The aim is to find the strain along [010] under uniaxial stress at which TiO2 (Pnma) has a minimum direct gap of 2.647 eV, to within 0.008 eV. The runs use PBEsol in the unnamed code. We can only run the calculations at -1.5, 0, +1.5 and +3 %.

Run one is at 0 %. It gives 2.686 eV.

Too high so far. To learn which way to move, we add a run at +3 %, which gives 2.584 eV.

Following a straight line through the two latest results, the target should lie near +1.1 %. The run at +1.5 %, the nearest setting, gives 2.651 eV.

That is within the tolerance, and the search ends after three runs.